Finding a target band gap in crystals of three elements

Which of 10 crystals of three elements has a band gap of 3.7 eV, within 0.2 eV? We calculate the band gap one candidate at a time with revPBE in GPAW 26.7.0. Before the calculations, the structures were relaxed with PBEsol. The table lists the known mean atomic mass of every candidate.

```
candidate,mean atomic mass (u)
Si2N2O (Cmc2_1),20
HfTi3O8 (Cm),38
Li8Se3S (Pm-3m),27
La4H3N3 (P2/m),60
CoIrGe (P6_3/mmc),108
In2Si2O7 (C2/m),36
CaY2Se4 (P2/m),76
CsSbF6 (R-3),46
NaZnP (P4/nmm),40
NaSnP (P4/nmm),58
```

We use a trend from earlier results for crystals of three elements: where the mean atomic mass is higher, the band gap is mostly smaller.

1. The first candidate is NaSnP. Its band gap comes out as 0.0 eV.
2. Too low. Next is Si2N2O, whose mean atomic mass is lower, at 20 u. The result is 5.3 eV.
3. A line through the last two points suggests a mean atomic mass of roughly 31 u. Among those left, Li8Se3S is closest at 27 u and gives 3.8 eV.

This crystal fits, and the search is done after three runs.